Task: find the biaxial strain in the (11-20) plane at which the density of SnPb2Se2S (P3m1) reached 7.060 g/cm³, within 0.010 g/cm³. Calculations were run with PBE in VASP. Runs were possible only at -2.4, -1.6, -0.8 and 0 %.

The series began at -0.8 %, with a result of 7.126 g/cm³.

Result too high. Because stretching a crystal usually lowers its density, the search moved to 0 %, which returned 7.055 g/cm³.

That met the target within the tolerance. The search was closed after two runs.

An interpolation between the runs put the exact value of 7.060 g/cm³ at about -0.056 %.